Calculations with PET-OMAD-S in UPET are used to find a suitable pressure for ScAgSe2 (P-3m1). The target is a lattice parameter a of 3.8165 Å. The tolerance is 0.0020 Å. Runs are possible only at the following settings: 0, 1, 2 and 3 GPa.

The first run is at 0 GPa. It gives 3.8521 Å. The value so far is too high. Since pressure usually shortens the lattice parameters, the next setting is taken from the side this points to. That setting is 1 GPa. It gives 3.8344 Å. Fitting a straight line to the last two runs gives an estimate of 2.0 GPa. The run is made at 2 GPa, the nearest available setting. The result is 3.8179 Å. The result matches the target of 3.8165 Å within the tolerance. No further runs are needed.